### The share of Te replaced by S required for a target longitudinal speed of sound of KLiTe (P4/nmm)

At which share of Te replaced by S does the longitudinal speed of sound of KLiTe (P4/nmm) reach 3.40 km/s, within 0.04 km/s? PET-OMAD-S calculations in UPET 0.3.1 answer this. Calculations are available only at the following settings: 0, 25, 50, 75 and 100 %.

The run at 50 % comes first and gives 3.78 km/s.

The value is too high. With only one run the direction is unknown, so a second run follows at 0 %, giving 3.28 km/s.

Between 0 % and 50 % the target is crossed, so 25 % is tried next, with a result of 3.48 km/s.

No available setting meets the target of 3.40 km/s. The results for the neighbouring settings 0 % and 25 % bracket it, but neither lies within the tolerance. The closest is 25 %, with 3.48 km/s. A straight line between the two results reaches the target at about 15 %.